The biaxial strain in the (0001) plane is sought at which MgZnCd2O4 (P3m1) has a minimum direct gap of 1.24 eV (tolerance 0.01 eV). Runs are done with HSEsol in VASP. The crystal structures were relaxed with PBEsol beforehand. Only -4.5, -3, -1.5 and 0 % are available as settings for the runs.

The first run, at 0 %, gives 1.40 eV. Setting -1.5 % was chosen next. The first run, at the end of the available range, had given a value above the target, which leaves only settings on one side. The run with -1.5 % gives 1.33 eV. A straight line through the last two runs reaches the target at about -3.4 %. The nearest available setting, -3 %, gives 1.24 eV. That meets the target of 1.24 eV within the set tolerance, so no further runs are needed.